Among 11 crystals that contain barium, one with a volume per atom of 26.72 Å³ (tolerance 0.70 Å³) is wanted. Candidates are calculated singly with PBEsol in the unnamed code. The mean atomic mass of each candidate is already known:

| candidate | structure | mean atomic mass (u) |
|---|---|---|
| BaTe | Pmm2 | 132.5 |
| BaMgPF | P4/nmm | 52.9 |
| BaF2 | fluorite | 58.4 |
| BaNaIrH6 | F-43m | 39.8 |
| BaS | WC type | 84.7 |
| Ba3PtC | Pm-3m | 123.8 |
| BaS | Pmm2 | 84.7 |
| BaZrO3 | cubic perovskite | 55.3 |
| BaSi3 | P4mm | 55.4 |
| BaH2 | P-3m1 | 46.4 |
| BaO | NiAs type | 76.7 |

Earlier results for crystals that contain barium show that those with a higher mean atomic mass mostly have a larger volume per atom. This guides the choice of the next candidate.

We start with Ba3PtC. Its volume per atom comes out as 31.24 Å³. Since the value is too high, we choose BaS (Pmm2), whose mean atomic mass is lower at 84.7 u. The result is 27.17 Å³. This crystal meets the target of 26.72 Å³ within tolerance, so the search stops.